Which of 12 crystals of space group P-6m2 has a Fermi velocity of 5.137 ×10⁵ m/s, within 0.100 ×10⁵ m/s? The Fermi velocity is calculated one candidate at a time with r2SCAN in VASP 6.6.1. The geometries used here come from a prior PBE relaxation. For each candidate, the mean atomic mass is known in advance. The values are:

```json
[
  {"candidate": "BaPtSb", "mean atomic mass (u)": 151.39},
  {"candidate": "TiMoGe2", "mean atomic mass (u)": 72.27},
  {"candidate": "ZrMoN2", "mean atomic mass (u)": 53.80},
  {"candidate": "TiNbC2", "mean atomic mass (u)": 41.20},
  {"candidate": "LaCuAg", "mean atomic mass (u)": 103.44},
  {"candidate": "W2CO", "mean atomic mass (u)": 98.92},
  {"candidate": "Nb2AsP", "mean atomic mass (u)": 72.93},
  {"candidate": "ZrVN2", "mean atomic mass (u)": 42.55},
  {"candidate": "GaIr2Sb", "mean atomic mass (u)": 143.98},
  {"candidate": "TaNbN2", "mean atomic mass (u)": 75.47},
  {"candidate": "Co3Cu", "mean atomic mass (u)": 60.09},
  {"candidate": "Co3Pd", "mean atomic mass (u)": 70.80}
]
```

In earlier results for crystals of space group P-6m2, mean atomic mass and Fermi velocity mostly rise together. We pick candidates with this in mind.

First candidate: Co3Pd. Result: 3.570 ×10⁵ m/s. The value is below the target, so we pick a higher mean atomic mass. LaCuAg has 103.44 u and gives 5.094 ×10⁵ m/s. This is the crystal sought. The search ends after two runs.